### Lattice parameter a of YInN2 (P-3m1) as a function of pressure

At which pressure does the lattice parameter a of YInN2 (P-3m1) reach 3.3410 Å, within 0.0020 Å? PBEsol calculations in VASP 6.6.1 answer this. The entries for this crystal cover 0, 2, 4, 6 and 8 GPa and no other settings.

Starting at 0 GPa, the run gives 3.3807 Å. The value so far is too high. Since pressure usually shortens the lattice parameters, the next run uses 4 GPa, which gives 3.3563 Å. Drawing a straight line through the last two runs puts the target near 6.5 GPa. The closest available setting is 6 GPa, which gives 3.3449 Å. The change was in the right direction but too small. A run further on, at 8 GPa, gives 3.3341 Å. The target of 3.3410 Å lies between the results for 6 GPa and 8 GPa, which are neighbouring settings, but neither result is within the tolerance. The closest is 6 GPa, with 3.3449 Å. A straight line between the two results reaches the target at about 6.7 GPa.